# In search of the right strain along [100] under uniaxial stress: the transverse strain of GaIn3As3P (Pmm2)

My question here is simple: what strain along [100] under uniaxial stress brings the transverse strain of GaIn3As3P (Pmm2) to 0.39 %, give or take 0.04 %? To find out, I ran PET-OMat-S calculations in UPET. Only the following settings could be computed: -1.5, -0.75, +0.75 and +1.5 %.

The first calculation, at -0.75 %, comes out at 0.19 %.

So far the value was too low. It is well established that a crystal that is stretched in one direction usually shrinks across it, so the next setting to try was -1.5 %, and it gave 0.38 %. This is within the tolerance, so the search is over.